Goal: find the pressure at which the c-axis product of resistivity and mean free path of NbSe2 (P6_3/mmc) is 31.0 ×10⁻¹⁶ Ω m², give or take 0.6 ×10⁻¹⁶ Ω m². The calculations are done with PBE+D3(BJ) in VASP. Only a fixed set of settings is available for runs, namely 0, 1, 2 and 3 GPa.

The first result, at 0 GPa, is 27.7 ×10⁻¹⁶ Ω m². The first run already used the setting at one end of the range, and the result came out too low. That leaves only the settings on one side, so the next run uses 2 GPa, which gives 31.1 ×10⁻¹⁶ Ω m². This falls inside the tolerance, so the search is finished. For reference, interpolation between the runs gives about 1.94 GPa for exactly 31.0 ×10⁻¹⁶ Ω m².